The aim is an electron affinity of 3.885 eV for Si (diamond), within 0.020 eV, and the thickness of a hydrogen-capped film with (111) faces needed for it is determined by calculation (PBEsol, Quantum ESPRESSO 7.5). Prior to these calculations, all structures were relaxed with PBE. Runs are possible at 6.3, 9.5, 12.6 and 15.8 Å and at no other settings.

A first run was made at 9.5 Å, giving 3.761 eV. The result is too low. Since one run does not show which way to go, a second run was made at 6.3 Å, giving 3.569 eV. The next run was made on the other side, at 12.6 Å, because the last step had gone the wrong way. It gave 3.843 eV. Since the last step moved in the right direction but fell short, a run further on, at 15.8 Å, was made and gave 3.898 eV. The tolerance is met, so the search is ended here.